### Finding the wanted minimum direct gap among crystals of three elements

Which of 11 crystals of three elements has a minimum direct gap of 0.5 eV, within 0.1 eV? We calculate the minimum direct gap for one candidate at a time with HSE06@PBE in GPAW. All structures had been relaxed beforehand with PBEsol. Below, the candidates are listed with their known mean atomic mass.

| candidate | mean atomic mass (u) |
|---|---|
| Ge3Te2S (Cm) | 84 |
| Al5AsP4 (I-4) | 33 |
| Mg4Te3Se (Pm) | 70 |
| ZnSiO3 (R3c) | 28 |
| MgZn2O3 (Imm2) | 34 |
| GaAlAs2 (P2/m) | 62 |
| Ge2SnTe3 (Cm) | 108 |
| Zn2GeO4 (I-42d) | 38 |
| Ca3In2As4 (Pnnm) | 72 |
| MgHgS2 (P3m1) | 72 |
| CaBe2N2 (I4/mcm) | 17 |

Within crystals of three elements, earlier results show that the minimum direct gap is mostly smaller when the mean atomic mass is higher. Candidates are chosen with this in mind. The search begins with MgHgS2, which gives 1.7 eV. This is too high, so the next candidate has a higher mean atomic mass: Ge3Te2S, with 84 u. It gives 0.7 eV. The value is too high. Ge2SnTe3, with a higher mean atomic mass of 108 u, comes next and gives 0.5 eV. This crystal is the one that was looked for, and the search ends.